This brief seeks the share of In replaced by Y that brings the formation energy of In2O3 (R-3c) to -3.1432 eV/atom within 0.1000 eV/atom, using HSE06 in the unnamed plane-wave code. The available settings are limited to 0, 25, 50, 75 and 100 %.

First run: -2.1155 eV/atom at 25 %. As the value is too high and the direction is not yet known, the next run is at 75 %. It yields -3.1544 eV/atom. That meets the target of -3.1432 eV/atom within the tolerance, and the search stops after two runs. For exactly -3.1432 eV/atom, interpolation between the runs gives a setting of about 74.5 %.